This section determines the strain along [100] under uniaxial stress at which the volume per atom of HfO2 (Pca2_1) reaches 11.04 Å³, within 0.01 Å³. The question is answered by calculations with PET-OMAD-S in UPET 0.3.1. Calculations can be performed only at the following settings: -1, 0, +1 and +2 %.

At -1 %, the first run produces a value of 10.87 Å³.

It is known that stretching a crystal usually gives it more volume. As the value at this stage is too low, the search proceeds to +1 %, which gives 10.98 Å³.

According to a linear estimate from the last two runs, the target lies at about +2.1 %. The calculation is carried out at +2 %, the nearest available setting, and produces 11.04 Å³.

This agrees with the target within the tolerance, so no further calculation is required.